## SiC (wurtzite): solving for the shear strain ε_xz at a wanted shortest interatomic distance

For SiC (wurtzite), I searched for the shear strain ε_xz that gives a shortest interatomic distance of 1.891 Å within 0.001 Å, using PBE in the unnamed code. The setting can only take the values 0, +0.33, +1, +1.33, +1.67 and +2 %.

I began at 0 % and got 1.893 Å.

Result of the first run is too high, and it was taken at the outermost setting. The search therefore continues on the only side left, with +0.33 %, giving 1.891 Å.

This meets the target within the tolerance. Total: two runs.